# Matching a target maximum zone-centre phonon frequency without LO shift within crystals with the wurtzite structure

Question: which of 12 crystals with the wurtzite structure reaches a maximum zone-centre phonon frequency without LO shift of 190.3 cm⁻¹, within 20.0 cm⁻¹? I answer it one calculation at a time, with GFN1-xTB in tblite.

The bulk modulus of every candidate is already known from earlier calculations. I list them here.

```
candidate,bulk modulus (GPa)
CuCl,59.26
GeC,159.92
GeSn,64.98
BN,388.37
BP,162.75
BAs,156.05
AlAs,67.25
InP,67.67
CuI,53.49
SiSn,63.52
InAs,53.05
SiGe,75.64
```

Earlier results for crystals with the wurtzite structure show that those with a higher bulk modulus mostly have a higher maximum zone-centre phonon frequency without LO shift. I use this to choose candidates.

Starting with InP: 336.0 cm⁻¹.

The result is above the target, so the next pick has a lower bulk modulus. That is CuI, with 53.49 GPa, and it gives 177.5 cm⁻¹.

That is the crystal sought. I needed two runs to find it.